For SnC (P6_3mc), the strain along [1-100] under uniaxial stress was sought at which the volume per atom equalled 15.667 Å³ to within 0.030 Å³. All runs used PBEsol in VASP 6.6.1. Runs were possible only at -3, -1.5, 0, +1.5 and +3 %.

At +3 %, the initial run yielded 16.202 Å³. The last result was too high. The next setting, 0 %, was chosen on the side indicated by the fact that stretching a crystal usually gives it more volume. It gave 15.920 Å³.

A straight-line estimate through the last two results gave roughly -2.7 %. Rounded to the nearest available setting, -3 %, this yielded 15.652 Å³. This satisfied the target value, 15.667 Å³, within the tolerance. The search was stopped after three runs.